**Finding the share of O replaced by N at which WO2 (rutile) reaches a given lattice parameter a**

The lattice parameter a of WO2 (rutile) should reach 4.939 Å, within 0.003 Å. The share of O replaced by N needed for this is found from PBEsol calculations in VASP. Calculations are available only at the following settings: 0, 6.25, 12.5 and 25 %.

The run at 12.5 % comes first and gives 4.924 Å. The value is too low. With only one run the direction is unknown, so a second run follows at 25 %, giving 4.907 Å. A straight line through the two latest runs gives about 1.5 %. Rounded to the nearest setting, 0 %, the run yields 4.965 Å. The runs at 0 % and 12.5 % lie on either side of the target. At 6.25 %, in between, the value is 4.940 Å. With this value inside the tolerance, the search is complete after four runs.